### Finding the shear strain between [11-20] and [0001] that gives BN (wurtzite) a target lattice thermal conductivity at 300 K

For BN (wurtzite), the shear strain between [11-20] and [0001] is varied until the lattice thermal conductivity at 300 K comes to 712.7 W/(m K) within 0.7 W/(m K). Runs use VASP 6.6.1 with PBEsol. Calculations can be run at 0, +0.75, +1.5 and +2.25 % and at no other settings.

At 0 %, the first calculation gives 722.1 W/(m K).

The first run used an end of the available range and gave a value above the target. Only settings on one side remain, so +0.75 % is run next. It gives 712.9 W/(m K). With this result inside the tolerance, the search for 712.7 W/(m K) is complete.